## Identifying a crystal with a set transverse speed of sound among crystals of space group P-3m1

Which of 10 crystals of space group P-3m1 has a transverse speed of sound of 1.9 km/s, within 0.1 km/s? We calculate transverse speed of sound for one candidate at a time, at the PET-OMAD-S level with UPET. From earlier calculations, the mean nearest-neighbour distance of every candidate is already known and is given in the following table.

```
candidate,mean nearest-neighbour distance (Å)
Ta2NbC3,2.214
NbAl2Ru3,2.600
NbGaC2,2.059
Pb3Te2S,3.098
Sc2GaN3,2.184
La2S3,2.855
Y2O3,2.257
MgPb2S3,2.786
WMoN2,2.166
Y3Mg2Tl,3.185
```

Guided by earlier results for crystals of space group P-3m1, in which a larger mean nearest-neighbour distance mostly accompanies a lower transverse speed of sound, the search picks candidates accordingly.

First in line is MgPb2S3, with a transverse speed of sound of 2.4 km/s.

A larger mean nearest-neighbour distance is needed, and Pb3Te2S (3.098 Å) is calculated next, returning 1.5 km/s.

A straight line through the last two results puts the target at a mean nearest-neighbour distance of about 2.959 Å. Closest among those left is La2S3 (2.855 Å), which gives 1.9 km/s.

Matching the target of 1.9 km/s, this crystal is the one sought, found after three runs.